This search covers 13 crystals of space group P3m1. The target is a maximum zone-centre phonon frequency without LO shift of 347 cm⁻¹, with a tolerance of 20 cm⁻¹, and I calculate the candidates singly with PET-MAD-S 1.6 in UPET. I start from earlier calculations, which give the bulk modulus for every candidate:

| candidate | bulk modulus (GPa) |
|---|---|
| GaBN2 | 256.18 |
| Ti3Al2RuN2 | 143.02 |
| Cu2AgSb | 82.95 |
| GaBBi2 | 49.39 |
| Al6AsP5 | 77.60 |
| Hg6TeSe2S3 | 47.90 |
| B8Sb3As2P3 | 135.08 |
| Ga8Sb3As2P3 | 61.85 |
| Ga3In3AsP5 | 68.62 |
| Al3PN2 | 145.37 |
| Ti2MoCN2 | 268.71 |
| MgCdHgSe3 | 47.62 |
| TaNbN2 | 238.08 |

Among crystals of space group P3m1, earlier results show that a higher bulk modulus mostly goes with a higher maximum zone-centre phonon frequency without LO shift. I let this guide which candidate to try.

Starting with GaBN2, I get 1070 cm⁻¹ for the maximum zone-centre phonon frequency without LO shift. The value is above the target. I therefore chose MgCdHgSe3, with its lower bulk modulus of 47.62 GPa, and got 295 cm⁻¹. From a linear estimate over the last two runs, the bulk modulus should be about 61.61 GPa. The closest remaining candidate is Ga8Sb3As2P3 at 61.85 GPa, which gives 361 cm⁻¹. This is the crystal I was looking for, so the search ends after three runs.